Among 12 films with (100) faces, a crystal with an electron affinity of 3.0 eV, within 0.1 eV, was sought. Candidates were calculated one after another using PBEsol in VASP. For each candidate, band gap was available from earlier calculations and is shown here.

```json
[
  {"candidate": "Si4GeC(100)", "crystal structure": "Imm2", "film": "3.6 Å", "band gap (eV)": 0.20},
  {"candidate": "AlGa2In3P6(100)", "crystal structure": "C2", "film": "18.0 Å", "band gap (eV)": 1.17},
  {"candidate": "SiSn(100)", "crystal structure": "Ama2", "film": "6.3 Å, H-capped", "band gap (eV)": 1.29},
  {"candidate": "In3As2N(100)", "crystal structure": "Imm2", "film": "6.0 Å", "band gap (eV)": 0.64},
  {"candidate": "Al4BSb5(100)", "crystal structure": "Imm2", "film": "8.4 Å", "band gap (eV)": 0.45},
  {"candidate": "Te2Se(100)", "crystal structure": "C2", "film": "10.8 Å", "band gap (eV)": 0.59},
  {"candidate": "CdAg2SiTe4(100)", "crystal structure": "I-42m", "film": "15.7 Å", "band gap (eV)": 0.80},
  {"candidate": "Cd2Hg3Te4Se(100)", "crystal structure": "Imm2", "film": "4.6 Å", "band gap (eV)": 1.48},
  {"candidate": "CdHgS2(100)", "crystal structure": "Pna2_1", "film": "10.8 Å", "band gap (eV)": 0.94},
  {"candidate": "Al2Ga2InP5(100)", "crystal structure": "Imm2", "film": "3.9 Å", "band gap (eV)": 1.70},
  {"candidate": "Mg2Zn3Te5(100)", "crystal structure": "Imm2", "film": "6.6 Å", "band gap (eV)": 1.72},
  {"candidate": "SiGe(100)", "crystal structure": "Imm2", "film": "3.9 Å, H-capped", "band gap (eV)": 2.02}
]
```

In earlier results for films with (100) faces, a smaller electron affinity was mostly found where the band gap was larger. This trend guided the search.

1. Si4GeC(100) was calculated first and gave 4.2 eV.
2. Since the last result exceeded the target, Cd2Hg3Te4Se(100) was tried next, as its band gap of 1.48 eV was larger. It gave 3.7 eV.
3. Being too high, the value called for a crystal with a larger band gap. SiGe(100), at 2.02 eV, was chosen and gave 3.0 eV.

With a result within the tolerance around the target of 3.0 eV, this crystal was taken as the match after three runs.